### The effective electron mass of crystals of space group R-3m and the search for a wanted value

The question here is which of 9 crystals of space group R-3m has an effective electron mass of 0.79 mₑ, within 0.01 mₑ. The effective electron mass is calculated with TASK in GPAW, for one candidate at a time. Before these calculations were made, the structures had been relaxed with a different method, PBEsol. The table below gives the minimum direct gap of every candidate, taken from earlier calculations.

```
candidate  minimum direct gap (eV)
RbLaS2                         4.2
ScGaN2                         3.8
CuScO2                         2.9
NaInSe2                        2.5
CsLaS2                         4.0
NaInS2                         3.3
KInS2                          3.6
KLaS2                          4.2
NaInO2                         3.9
```

For crystals of space group R-3m, earlier results suggest a simple guide: a larger minimum direct gap usually comes with a larger effective electron mass. The choice of candidates follows this rule.

1. Taking CsLaS2 as the first candidate, we obtain an effective electron mass of 0.67 mₑ.
2. This is too low, so a crystal with a larger minimum direct gap comes next: RbLaS2, whose minimum direct gap is 4.2 eV. It gives 0.79 mₑ.

This meets the target 0.79 mₑ within the tolerance, and the search among the crystals concludes after two runs.